## Finding the share of Mo replaced by Re that sets the density of Mo2SbS2 (P2_1/m)

For Mo2SbS2 (P2_1/m), the share of Mo replaced by Re is changed until the density is 6.88 g/cm³, within 0.20 g/cm³. All runs are done with PBE in GPAW. Only the values 0, 25, 50, 75 and 100 % can be sampled in the calculations.

A first run at 50 % yields 8.17 g/cm³. The result is above the target. A single run cannot show the direction, so the next run is at 25 %. It gives 7.29 g/cm³.

Not far enough yet. Continuing in the same direction, the run at 0 % gives 6.51 g/cm³. We found no setting that fits. 0 % and 25 % are neighbouring settings, and their results bracket the target of 6.88 g/cm³. Both fall outside the tolerance. 0 % gives the closest value, 6.51 g/cm³. A straight line between the two results meets the target at about 12 %.